Target: a band gap of 1.344 eV within 0.080 eV, among 11 crystals that contain magnesium. Each candidate is calculated in turn with mBJ in VASP. Structures had been relaxed with r2SCAN before these calculations. Already known for all candidates is the mean atomic mass:

| candidate | structure | mean atomic mass (u) |
|---|---|---|
| Mg5CdTe6 | Cm | 83.29 |
| Mg6WTeO12 | R-3 | 32.46 |
| MgPb4Se2S3 | Cm | 110.72 |
| Mg6ZnCdS8 | P-1 | 36.26 |
| MgZnTe2 | Cm | 86.22 |
| MgTi2ZnO6 | R3 | 28.14 |
| MgSe | wurtzite | 51.64 |
| MgZnCd2Se4 | Imm2 | 78.80 |
| Mg2ZnCd2Te5 | R3m | 97.68 |
| MgZnO2 | Cm | 30.42 |
| MgZn4CdO6 | P2/m | 41.19 |

Earlier results for crystals that contain magnesium show that a higher mean atomic mass mostly goes with a smaller band gap. This guides the choice among the candidates. First candidate: MgZnTe2, giving 2.809 eV. Too high, hence a higher mean atomic mass. MgPb4Se2S3, at 110.72 u, gives 1.334 eV. The result is within the tolerance, and this crystal is the one sought.